# Screening crystals of four elements for a given minimum direct gap

The aim is to find which of 13 crystals of four elements has a minimum direct gap of 4.38 eV, to within 0.20 eV. The minimum direct gap is calculated for one candidate at a time with HSE03 in the unnamed code. Structural relaxation was carried out separately, with PBE, before the present calculations were run.

The search is guided by the mean atomic mass, which is already known for all candidates:

```
candidate   structure  mean atomic mass (u)
ZnGaTlO4          R3m                    58
Al2Ga2AsP3       Amm2                    45
LiLaTi2O6      P4/mmm                    34
YAl6InO12          P1                    28
YAl3Ga2N6        P3m1                    33
ScAl3Ga2N6       P3m1                    29
CdCu2GeSe4      I-42m                    79
Sr2ZrPbO6        P4mm                    57
ZrHfTi2S8        Amm2                    52
Zn4GaInO7    P6_3/mmc                    43
Zn4SiGeO8         I-4                    35
ZrHfTi2O8        Amm2                    41
YAl6GaO12          P1                    26
```

Previous results show a tendency, within crystals of four elements, for a higher mean atomic mass to go with a smaller minimum direct gap. This informs the order in which candidates are examined.

1. First to be calculated is ScAl3Ga2N6, with a minimum direct gap of 3.89 eV.
2. The value falls short of the target, so the next candidate should have a lower mean atomic mass. YAl6GaO12, at 26 u, gives 5.47 eV.
3. With the value above the target, a candidate with a higher mean atomic mass is needed, and YAl6InO12 (28 u) gives 5.13 eV.

On the basis of the search rule and the values obtained, the required mean atomic mass lies between 28 u and 29 u. None of the candidates not yet calculated has a mean atomic mass in this interval, and the search therefore stops here. The nearest value obtained was 3.89 eV, for ScAl3Ga2N6.